Finding the pressure that gives K2Te (antifluorite) a target band gap

At which pressure does K2Te (antifluorite) attain a band gap of 3.05 eV, within 0.02 eV? r2SCAN calculations in GPAW address this. Runs are available at 0, 1, 2 and 4 GPa and at no intermediate values.

A first calculation at 0 GPa returns 2.62 eV. Here the first setting, taken from one end of the range, gave too low a result. Consequently, the search moves to 1 GPa, which gives 2.76 eV. From a straight line through the two latest results, the target lies near 3.1 GPa. We use 4 GPa, the closest setting, and obtain 3.05 eV. This lies within the tolerance of the target, so the search ends after three runs.